For SiPbP2 (R3m), which pressure brings the mean nearest-neighbour distance to 2.3556 Å? We accept a result within 0.0010 Å. Calculations are done with rev-vdW-DF2, using VASP 6.6.1. Only 0, 1, 2 and 3 GPa can be used as settings.

The search begins at 3 GPa, where the value is 2.3337 Å. So far the value is too low. Physics helps here: pressure usually brings the atoms closer together. The next run therefore uses 1 GPa and gives 2.3478 Å. From the last two runs, a linear estimate gives about -0.1 GPa. The closest setting we can use is 0 GPa. This gives 2.3560 Å. The result lies within the tolerance, so the search is over.